## Target minimum optical phonon frequency among elemental crystals

The minimum optical phonon frequency was to come to 147 cm⁻¹, within 5 cm⁻¹, for one of 15 elemental crystals. The candidates were calculated singly with r2SCAN in GPAW 26.7.0.

The candidates, with their volume per atom from earlier calculations, were as follows.

```
candidate  structure  volume per atom (Å³)
Si          P6_3/mmc                  20.2
Ti               hcp                  17.3
Si              Ia-3                  18.4
Ge              C2/m                  23.9
Mg               hcp                  22.6
Ir               hcp                  14.3
Al               hcp                  16.0
Ga              Cmce                  19.4
Pd               hcp                  15.1
Rh               hcp                  14.0
Si              Cmcm                  21.8
Ti            P6/mmm                  17.0
Bi          I4_1/amd                  33.5
Sb              R-3m                  31.3
Tl               hcp                  30.0
```

Earlier results for elemental crystals showed that those with a larger volume per atom mostly had a lower minimum optical phonon frequency. This guided the choice of candidates. The search began with Si (P6_3/mmc), which gave 109 cm⁻¹. Since the value fell short of the target, Pd, with its smaller volume per atom of 15.1 Å³, was taken next, giving 60 cm⁻¹. With Pd, the result moved away from the target despite its volume per atom. The rule of thumb did not hold here, and the search went on. Being too low, the result pointed to a smaller volume per atom. Rh (14.0 Å³) was calculated next and gave 147 cm⁻¹. The crystal sought had been found, after three runs.